**Search among crystals of space group Fmm2 for a given transverse speed of sound**

Which of 11 crystals of space group Fmm2 had a transverse speed of sound of 3.2 km/s, to within 0.1 km/s, was determined by calculating one candidate at a time with PBEsol in VASP 6.6.1.

Earlier calculations had already given the volume per atom of every candidate. These values were as follows.

\begin{tabular}{lr}
\hline
candidate & volume per atom (Å³) \\
\hline
Si3Ge & 21.814 \\
AlGaIn2As2P2 & 23.987 \\
Si3Pb & 25.556 \\
GaAgHg2Se2S2 & 24.816 \\
MgCu2SiSe2S2 & 19.845 \\
Cs2TeBr3Cl3 & 33.786 \\
Al2B2P3N & 13.396 \\
Sc2Ag2TeSe3 & 27.974 \\
Al3Cu2Sn & 15.823 \\
GaCd2AgSe2S2 & 24.453 \\
Na4Mg2Se3S & 26.896 \\
\hline
\end{tabular}

The choice of candidates followed earlier results for crystals of space group Fmm2, in which a larger volume per atom mostly came with a lower transverse speed of sound.

1. The first candidate was Si3Pb, with a transverse speed of sound of 2.5 km/s.
2. Since the value was below the target, the search moved to a smaller volume per atom with Si3Ge, at 21.814 Å³, which gave 3.8 km/s.
3. A linear estimate from the last two results placed the target near a volume per atom of 23.541 Å³. The closest remaining candidate was AlGaIn2As2P2, at 23.987 Å³, which gave 2.8 km/s.

The search was stopped at this point. Judged by the results and by the rule behind the search, the crystal sought should have had a volume per atom from 21.814 Å³ to 23.987 Å³. None of the untried candidates lay within these bounds. The closest value recorded, 2.8 km/s, belonged to AlGaIn2As2P2.